# Matching a required formation energy within crystals that contain zinc

Which of 8 crystals that contain zinc has a formation energy of −0.6741 eV/atom, within 0.0300 eV/atom? Formation energy is calculated for one candidate at a time with PBE in GPAW 26.7.0. The following table lists the known mean atomic mass of each candidate.

\begin{tabular}{lrr}
\hline
candidate & structure & mean atomic mass (u) \\
\hline
Zn2CdS3 & I-4m2 & 56.6 \\
ZnCdTeSe & Ima2 & 96.1 \\
Zn5Cd5Se8S2 & Cm & 79.2 \\
Zn3CuAg & P3m1 & 73.5 \\
ZnPbSeS & R3m & 95.9 \\
ZnPdW6 & P4/mmm & 159.4 \\
ZnCd3Te2Se2 & P3m1 & 102.0 \\
ZnAl2O4 & spinel & 26.2 \\
\hline
\end{tabular}

Earlier results for crystals that contain zinc show that those with a higher mean atomic mass mostly have a higher formation energy. This guides the choice of candidates. For ZnCdTeSe, the first candidate, the calculation gives −0.5355 eV/atom. The value is too high. Zn5Cd5Se8S2, whose mean atomic mass is lower at 79.2 u, is calculated next and gives −0.6611 eV/atom. The crystal sought has been found, after two runs.